At what biaxial strain in the (0001) plane does Al2S3 (R-3c) reach a density of 2.768 g/cm³, within 0.006 g/cm³? I worked it out with PBE calculations in VASP 6.6.1. The only settings I can do runs at are 0, +1, +2 and +3 %.

My first run was at 0 %, which gives 2.846 g/cm³. The current value is too high. I went to +1 % because stretching a crystal usually lowers its density, and that run returned 2.806 g/cm³. Linearly, the last two runs point to about +2.0 %. I used +2 %, the nearest available setting, which comes out at 2.767 g/cm³. That meets the target within the tolerance, after three runs.